Among 11 crystals that contain niobium, one with a Young's modulus of 256.16 GPa within 7.00 GPa is the goal. We compute the Young's modulus candidate by candidate with PET-OMat-S in UPET 0.3.1.

Earlier calculations give the formation energy of each candidate, as the table below lists.

```
candidate	formation energy (eV/atom)
TiNbAl3RhRu4 (Amm2)	-0.6855
HfTi3NbN5 (I4mm)	-1.6060
Nb3W5 (R32)	0.1034
HfTiNb2N4 (P2/m)	-1.3796
NbAlRhRu (P4mm)	-0.6078
Hf3Nb5N8 (Pmm2)	-1.3372
TiTa2Nb2N5 (R3m)	-1.0899
TaNb2MoAs8 (Pm)	-0.4009
NbFeBi (half-Heusler)	0.0803
Nb15In (Pm-3m)	0.0066
NbCo2Ru (P4/mmm)	-0.1325
```

Among crystals that contain niobium, a higher formation energy mostly goes with a lower Young's modulus, as earlier results show. The search uses this to pick candidates.

1. For the first candidate, NbFeBi, the calculation gives 175.23 GPa.
2. Since the value is too low, the search moves to TaNb2MoAs8, whose formation energy is lower at -0.4009 eV/atom. Its result is 192.14 GPa.
3. The value lies below the target, and TiNbAl3RhRu4, with a lower formation energy of -0.6855 eV/atom, comes next. The calculation yields 260.63 GPa.

This crystal is the one the search looks for, so the search ends.